This section looks for the biaxial strain in the (100) plane at which the density of NaCdSb (Pnma) is 5.13 g/cm³, within 0.02 g/cm³. All runs use r2SCAN in the unnamed code. Calculations can be carried out only at the following settings: -2.4, -1.2, 0, +1.2 and +2.4 %.

Starting at 0 %, the result is 5.29 g/cm³.

So far the result is too high, and stretching a crystal usually lowers its density. This points to +2.4 % as the next setting, which yields 5.12 g/cm³. This is within the tolerance of the target, and the search ends.